Setting the strain along [0001] under uniaxial stress to reach a target minimum optical phonon frequency in RbLuSe2 (R-3m)

At which strain along [0001] under uniaxial stress does the minimum optical phonon frequency of RbLuSe2 (R-3m) come to 62.96 cm⁻¹, within 0.60 cm⁻¹? We answered this with PBE calculations in VASP 6.6.1. Only -3, -1.5, 0, +1.5 and +3 % are available as settings for the runs.

A first calculation at -3 % yields 69.19 cm⁻¹. Since the first run used an extreme setting and came out too high, the search could only continue in one direction. -1.5 % was next and gave 66.18 cm⁻¹. The linear estimate is +0.1 %. The nearest setting we can use is 0 %. It gives 63.08 cm⁻¹. The target was 62.96 cm⁻¹, and this result is within the tolerance. The search ended after three runs.

We list the runs in the table below. They appear in the order in which they were made.

| strain (%) | min. optical phonon at Γ (cm⁻¹) |
|---|---|
| -3 | 69.19 |
| -1.5 | 66.18 |
| 0 | 63.08 |